At which strain along [100] under uniaxial stress does the minimum optical phonon frequency of YScSi2O7 (C2) reach 120.44 cm⁻¹, within 0.60 cm⁻¹? We answer this with PBEsol calculations in the unnamed plane-wave code. Calculations exist for -1, 0, +1 and +2 % and for no other settings.

We start at +2 %. The result is 115.82 cm⁻¹. The first run used an end setting and gave a value that was too low. Only settings on one side remain. The next is 0 %, which gives 124.75 cm⁻¹.

A linear estimate from the last two runs points to about +1.0 %. We run the nearest setting, +1 %, and get 120.83 cm⁻¹. That matches 120.44 cm⁻¹ within the tolerance, and the search is done.